Using LDA in SIESTA 5.4.2, the band gap is calculated for candidates from 11 crystals that contain germanium in turn until one lies within 0.1 eV of 4.7 eV. The crystal structures were relaxed with r2SCAN before these calculations. The following table gives the known mean atomic mass of each candidate.

| candidate | structure | mean atomic mass (u) |
|---|---|---|
| Si7Ge | Amm2 | 33.65 |
| Si7Ge | Pm | 33.65 |
| NiPdGe2 | P2_1/m | 77.59 |
| SiGe2P4 | P2_1/m | 42.46 |
| Si3GeO8 | P312 | 23.74 |
| LiGe2N3 | Cmc2_1 | 32.37 |
| Sc2ZnGeO6 | P-6m2 | 32.39 |
| GeO2 | I4/mmm | 34.88 |
| TaMoSi2Ge2 | Amm2 | 79.72 |
| Ni2SiGe | P2_1/m | 54.53 |
| Si3Ge4Sn3C2 | Pmm2 | 62.91 |

The candidates are crystals that contain germanium. For such crystals that contain germanium, earlier results link a higher mean atomic mass with a smaller band gap in most cases. The choice relies on this link. The first calculation, for Si7Ge (Amm2), yields a band gap of 0.4 eV. Since the value is below the target, a crystal with a lower mean atomic mass is chosen next. This is Si3GeO8 (23.74 u), which gives 4.7 eV. This is within the tolerance. The search ends after two runs with this crystal.